We looked for the biaxial strain in the (0001) plane that brings the in-plane stress of GePbAs2 (R3m) to 0.7 GPa (tolerance 0.1 GPa), calculating with LDA in SIESTA 5.4.2. We can carry out calculations at -1.6, -0.8, +0.8 and +1.6 %, and at no other settings.

The run at -1.6 % comes out at -0.7 GPa. So far the result is too low, and more stretching needs more tensile stress. That points to -0.8 %, which gives -0.1 GPa. Drawing a straight line through the last two results suggests about +0.27 %. The nearest setting we can use is +0.8 %, giving 0.7 GPa. That falls within the tolerance, which ends the search after three runs.